I am looking for a crystal among 12 crystals of space group Amm2 whose maximum zone-centre phonon frequency without LO shift is 625.68 cm⁻¹, within 10.00 cm⁻¹. Each candidate is calculated in turn with PET-OMat-S in UPET 0.3.1.

For each candidate, the table below lists the bulk modulus from earlier calculations.

```
candidate   bulk modulus (GPa)
Co9Ag                    161.6
TaNb5C6                  266.6
ZrMoSi3Ge                141.8
CoNi2Cu3P3               166.2
Ta2W3CN4                 352.1
TiAl4Ni                  111.4
TiAl4Mo                  118.3
TiAl2CoPt2               175.6
Pd4Pt2Si3                182.8
In4SbAsP2                 47.7
SrZrGa2Pb2                39.8
Hf3CoNi2P3               179.0
```

The choice is guided by earlier results for crystals of space group Amm2. In these, crystals with a higher bulk modulus mostly also have a higher maximum zone-centre phonon frequency without LO shift. The first candidate is CoNi2Cu3P3, and its maximum zone-centre phonon frequency without LO shift comes out as 374.49 cm⁻¹. That is too low, so the next candidate should have a higher bulk modulus: Ta2W3CN4, with 352.1 GPa. It gives 680.53 cm⁻¹. The result is above the target. I turn to a crystal with a lower bulk modulus, TaNb5C6 (266.6 GPa), which gives 619.50 cm⁻¹. With this, the crystal that meets the target of 625.68 cm⁻¹ is found, and the search ends.